Which of 9 films with (11-20) faces has an electron affinity of 2.63 eV, within 0.05 eV? We calculated the electron affinity for one candidate at a time with PBEsol in Quantum ESPRESSO. For each candidate, the band gap from earlier calculations is as follows:

| candidate | crystal structure | film | band gap (eV) |
|---|---|---|---|
| GaInCu2O4(11-20) | P-3m1 | 7.8 Å | 0.294 |
| HfSiC2(11-20) | P6_3mc | 5.0 Å | 0.234 |
| BaHfS3(11-20) | P3m1 | 4.4 Å | 2.789 |
| GaIn4As3P2(11-20) | R3m | 4.2 Å | 1.608 |
| Al2CO(11-20) | P-6m2 | 6.9 Å | 2.290 |
| ZnS(11-20) | R3m | 7.6 Å | 2.609 |
| ZrSiC2(11-20) | R3m | 8.2 Å | 0.746 |
| ZnCdSe2(11-20) | R3m | 8.3 Å | 1.565 |
| AlInCdO4(11-20) | R3m | 6.6 Å | 1.338 |

Earlier results for films with (11-20) faces suggest that the electron affinity is mostly smaller where the band gap is larger, and the search uses this as a guide.

We began with GaInCu2O4(11-20), which gives 4.32 eV. That is too high, so next is a crystal with a larger band gap: ZnS(11-20), at 2.609 eV. It gives 3.55 eV. Above the target, hence a larger band gap: BaHfS3(11-20), with 2.789 eV, gives 2.63 eV. This is the crystal sought, so the search ends here.